Our task concerns SiGe (wurtzite). We look for the thickness of a hydrogen-capped film with (10-10) faces at which its minimum direct gap is 1.458 eV, within 0.020 eV. The calculations use HSE06@PBE and run in GPAW 26.7.0. Keep in mind how the structures were prepared. They were relaxed earlier with PBEsol. Keep in mind that only a few settings are available. They are 6.8, 10.1, 13.5 and 16.9 Å.

At 13.5 Å, the first calculation yields 1.327 eV. The value falls short of the target. To learn which way to go, we need another point. At 16.9 Å we obtain 1.248 eV. The last step went the wrong way. So we move to the other side, to 10.1 Å. It gives 1.461 eV. This value lies within the tolerance. The search ends after three runs.